Question: at which pressure does the lattice parameter a of GaP (zinc blende) reach 5.442 Å, within 0.002 Å? Answered by calculations with PET-MAD-S 1.6 in UPET. Runs can be set up at 0, 0.5, 1 and 1.5 GPa. Intermediate settings are not possible.

Starting at 1.5 GPa, the result is 5.415 Å.

The value is too low. Pressure usually shortens the lattice parameters, so the search moves to 1 GPa, which gives 5.426 Å.

A straight line through the last two runs reaches the target at about 0.27 GPa. Nearest available setting 0.5 GPa: 5.437 Å.

Right direction, too short a step. Run at 0 GPa: 5.449 Å.

Between 0 GPa and 0.5 GPa there is no further setting, and the target 5.442 Å lies between their results without either being within tolerance. Nearest result: 5.437 Å, from 0.5 GPa. Estimated crossing by straight line: about 0.29 GPa.